Worked problem: a target electron affinity among films that contain gallium

Sought is a crystal among 8 films that contain gallium whose electron affinity lies within 0.05 eV of 4.09 eV. Calculations use LDA in SIESTA, one candidate after another. All structures come from an earlier relaxation with PBE, a different method. For each candidate, earlier calculations provide the band gap:

| candidate | crystal structure | film | band gap (eV) |
|---|---|---|---|
| AlGa2SbAs2(010) | Cm | 4.2 Å | 1.49 |
| Li2AlGaO4(010) | C2/m | 4.3 Å | 1.87 |
| AlGaInAs3(010) | Imm2 | 10.4 Å | 0.80 |
| GaIn2N3(100) | Cmc2_1 | 15.6 Å | 0.47 |
| GaCuSe2(110) | I-42d | 4.0 Å | 1.87 |
| Al2GaAsP2(11-20) | P3m1 | 5.9 Å | 0.38 |
| Al3Ga2Sb4As(100) | Imm2 | 4.3 Å | 0.83 |
| AlGaIn2N4(11-20) | P3m1 | 8.4 Å | 0.78 |

Since earlier results for films that contain gallium mostly pair a larger band gap with a smaller electron affinity, this trend directs the search.

Candidate one, AlGaIn2N4(11-20), has an electron affinity of 4.85 eV. To bring the value down, AlGa2SbAs2(010) is taken next, since its band gap is larger (1.49 eV). The result is 3.83 eV. That is too low, so a crystal with a smaller band gap comes next: Al3Ga2Sb4As(100), with a band gap of 0.83 eV. It gives 4.23 eV. Final answer: not found. The search aimed at 4.09 eV and was guided by a rule which, with the results in hand, puts the required band gap between 0.83 eV and 1.49 eV. Every untried candidate lies outside this range. Over the three runs, the closest result was 4.23 eV, for Al3Ga2Sb4As(100).